The pressure at which the density of states near the Fermi level of Nb (bcc) reaches 1.41 states/eV per atom, within 0.01 states/eV per atom, was sought by calculations at the PW91 level with FLEUR. Structural relaxation had been performed with PBEsol before the calculations reported here. No runs can be carried out except at 0, 3, 6, 9 and 12 GPa.

The starting point was 9 GPa, for which 1.43 states/eV per atom was found. The first value lies above the target. To establish which way to proceed, a second run was carried out at 6 GPa. The result was 1.45 states/eV per atom.

According to a straight line through the last two runs, the target lies at about 12.0 GPa. The closest setting available, 12 GPa, gave 1.41 states/eV per atom. This lies within the tolerance, and the search is ended.